**Finding the biaxial strain in the (0001) plane at which HfTi4Se10 (P-3m1) reaches a target volume per atom**

At which biaxial strain in the (0001) plane does the volume per atom of HfTi4Se10 (P-3m1) reach 20.73 Å³, within 0.05 Å³? We answer this with PBE+D3(BJ) calculations in VASP 6.6.1. The available settings are -1.5, -0.75, 0, +0.75 and +1.5 %. Runs at any other setting are not possible.

The first run, at 0 %, gives 21.21 Å³. The last run gives a value that is too high. The next setting follows from the fact that stretching a crystal usually gives it more volume. It is -0.75 %, and it gives 20.96 Å³. A straight line through the last two runs reaches the target at about -1.44 %. The nearest available setting is -1.5 %. It gives 20.72 Å³. This meets the target. The search is over after three runs.

Each run is shown below, in the order in which it was made.

| strain (%) | volume per atom (Å³) |
|---|---|
| 0 | 21.21 |
| -0.75 | 20.96 |
| -1.5 | 20.72 |